Using PBE+D3(BJ) in VASP, we look for the biaxial strain in the (0001) plane that brings the volume per atom of Ga2SeS (P-6m2) to 22.57 Å³, within 0.03 Å³. The set of possible runs is fixed: -1.5, -1, -0.5 and 0 %.

The first run, at 0 %, gives 22.92 Å³.

As stretching a crystal usually gives it more volume, and the result so far is too high, -0.5 % is tried next. It yields 22.75 Å³.

A straight line through the last two runs reaches the target at about -1.03 %. The nearest available setting is -1 %, which gives 22.59 Å³.

The result lies within the tolerance, which ends the search after three runs.

The table below lists every run described above, in the order they were carried out.

| strain (%) | volume per atom (Å³) |
|---|---|
| 0 | 22.92 |
| -0.5 | 22.75 |
| -1 | 22.59 |